Among 11 crystals of space group Pm, we search for one with a mean nearest-neighbour distance of 2.6525 Å, within 0.0100 Å, calculating each candidate in turn with rev-vdW-DF2 in VASP.

For each candidate, the table lists the mean atomic mass, which is known beforehand.

```
candidate     mean atomic mass (u)
PdPtTe2S2                      103
NbW3Se2S6                       83
Ge3SnSe4                        82
Ti2WMoS8                        53
WSeS                            98
ZrHfTeSeS2                      90
Sn3Pb5TeSe7                    130
ReMo3Te2SeS5                    81
Ge3PbTeSe2S                     93
HfWMo2Te7Se                    127
CuGeSeS                         62
```

The search draws on a trend in earlier results for crystals of space group Pm. Those with a higher mean atomic mass mostly show a larger mean nearest-neighbour distance.

The search starts with Ti2WMoS8. Its mean nearest-neighbour distance is 2.4182 Å. Since the value lies below the target, we choose NbW3Se2S6 for its higher mean atomic mass, 83 u. Its result is 2.4533 Å. Too low. We turn to PdPtTe2S2, whose mean atomic mass is higher at 103 u, and obtain 2.5427 Å. On a straight line, the target sits at a mean atomic mass around 128 u. We pick HfWMo2Te7Se, whose mean atomic mass of 127 u comes closest, and obtain 2.7087 Å. The search rule and the data collected over four runs agree on where to look: a mean atomic mass between 103 u and 127 u. The list of untried candidates, however, holds nothing in that interval, and the search ends there. Of all the crystals tested, HfWMo2Te7Se comes closest, with 2.7087 Å.